The question here is at which biaxial strain in the (001) plane the mean nearest-neighbour distance of AlFe (CsCl type) comes to 2.5361 Å, to within 0.0010 Å. Calculations with MEAM in LAMMPS 22 Jul 2025 are used to find it. Calculations can be run only at the settings -1.2, 0, +1.2 and +2.4 %.

A first run at 0 % gives a value of 2.5281 Å.

We know that stretching a crystal usually moves its atoms apart. With the current value too low, this points to +1.2 % as the next setting, and the run there gives 2.5354 Å. This is within the tolerance, so the search ends here.